# Finding the biaxial strain in the (100) plane that gives InGe2SbTe5 (Cm) the wanted volume per atom

The aim here is to find the biaxial strain in the (100) plane at which InGe2SbTe5 (Cm) has a volume per atom of 33.6 Å³, within 0.1 Å³. The calculations use PBE in VASP. Runs exist for 0, +1.5, +3 and +4.5 % and for no other settings.

The search begins at 0 %, with a result of 32.7 Å³.
The value so far is too low. Since stretching a crystal usually gives it more volume, the next setting to try is +3 %, which gives 34.6 Å³.
A linear estimate from the last two runs points to about +1.4 %. We use +1.5 %, the closest setting available, and get 33.6 Å³.
It is within the tolerance, so the search is done after three runs.